This search varies the thickness of a film with (11-20) faces for ZnBeO2 (P3m1). The target is an ionisation energy of 6.315 eV, give or take 0.010 eV. The calculations use rSCAN in VASP. All structures come from an earlier relaxation with PBE. The runs are limited to 4.5, 5.9, 7.4 and 8.9 Å.

The first run, at 4.5 Å, gives 6.519 eV. The first run at an extreme setting gave a value that was too high. This leaves settings on one side only. We therefore try 5.9 Å. The result is 6.461 eV.

The last step went the right way but not far enough. The next run goes further, to 7.4 Å. It gives 6.317 eV. The result lies within the tolerance. No further runs are needed.